## Screening films that contain silicon for a target work function

Among 12 films that contain silicon, I look for one with a work function of 4.37 eV, within 0.06 eV, calculating one candidate at a time with PBE in SIESTA 5.4.2. Here is the mean nearest-neighbour distance for each candidate, as known from earlier calculations.

```
candidate           crystal structure                    film  mean nearest-neighbour distance (Å)
NiSi(001)                        Pnma                   5.5 Å                               2.2740
PdSi(100)                        Pnma                   8.3 Å                               2.4513
Ni2SiGe(010)                   P2_1/m                   6.8 Å                               2.2984
HfCo2Si2(100)                  I4/mmm                   3.7 Å                               2.3351
W3Mo3Si2Ge4(10-10)                  –  8 Å, Si at the surface                               2.5120
Fe3NiSi4(001)                       –  9 Å, Ni at the surface                               2.2923
HfNi2Si2(100)                  I4/mmm                   7.4 Å                               2.3657
HfTiSi2(010)                        –  8 Å, Hf at the surface                               2.6292
Ti2SiGe3(100)                      C2                   8.6 Å                               2.5879
NiIrSi2(100)                   Pmn2_1                   5.2 Å                               2.3201
CaSi(001)                        Cmcm                   3.9 Å                               2.6960
CaAlSi(11-20)                   P-6m2                   4.2 Å                               2.6669
```

Among films that contain silicon, a larger mean nearest-neighbour distance mostly goes with a smaller work function, according to earlier results. That guides which candidate I try.

HfCo2Si2(100) goes first, at 4.46 eV.

Too high, so I move to a larger mean nearest-neighbour distance. HfNi2Si2(100) has 2.3657 Å and comes out at 4.44 eV.

From the last two results, a straight line gives about 2.4728 Å for the mean nearest-neighbour distance. I take PdSi(100) (2.4513 Å), the nearest candidate left, and get 4.74 eV.

With PdSi(100), the result gets worse instead of better, so the mean nearest-neighbour distance does not settle everything. Since the result lies above the target, I pick W3Mo3Si2Ge4(10-10), whose mean nearest-neighbour distance is larger at 2.5120 Å. It gives 4.34 eV.

It falls within the tolerance, so this crystal is the one, found after four runs.